At which pressure does the lattice parameter a of AlInCu2O4 (P-3m1) come to 3.0938 Å, within 0.0020 Å? We answer this with PBE calculations in VASP. Calculations can be run at 0, 1.5, 3 and 4.5 GPa and at no other settings.

The first result, at 0 GPa, is 3.1106 Å.
The value so far is too high. Since pressure usually shortens the lattice parameters, the next run used 3 GPa, which gave 3.0795 Å.
The last two runs, joined by a straight line, point to about 1.6 GPa. The nearest setting available is 1.5 GPa, which gives 3.0948 Å.
The result meets the target of 3.0938 Å within tolerance, and the search is complete.